# Which of the crystals that contain oxygen has the band gap we want

Our task is to find, among 14 crystals that contain oxygen, a crystal with a band gap of 8.80 eV, within 0.10 eV. Each candidate gets its own Hartree-Fock calculation in VASP 6.6.1. The geometry comes from another method: we relax each crystal structure with HSE06 before computing anything else.

The table gives the mean atomic mass of each candidate, which we know from the start:

\begin{tabular}{lrr}
\hline
candidate & structure & mean atomic mass (u) \\
\hline
InAgO2 & P6\_3/mmc & 64 \\
AlAgO2 & P6\_3/mmc & 42 \\
BaLiCuO2 & Imma & 48 \\
In2Ge2O7 & C2/m & 44 \\
Ba3SnO4 & Amm2 & 74 \\
Nb2MoO8 & Cmm2 & 37 \\
Ba3PbO4 & Amm2 & 85 \\
ScAgO2 & P6\_3/mmc & 46 \\
KNaNb2O6 & P4/mmm & 34 \\
BaLi2O2 & I4\_1/amd & 37 \\
KNaTa2O6 & P4/mmm & 52 \\
ZrO2 & P2\_1/c & 41 \\
BaCu2O2 & I4\_1/amd & 59 \\
Ba3CdO4 & Amm2 & 74 \\
\hline
\end{tabular}

For crystals that contain oxygen, earlier results tell us something useful: when the mean atomic mass is higher, the band gap is mostly smaller. So we let the mean atomic mass steer the search. We try BaLi2O2 first and find 11.68 eV. Since we're above the target, we try InAgO2, with its higher mean atomic mass of 64 u. It gives 9.56 eV. Too high. We move to a higher mean atomic mass and take Ba3SnO4, whose mean atomic mass is 74 u. It gives 8.74 eV. Here we find it: this is the crystal we are after.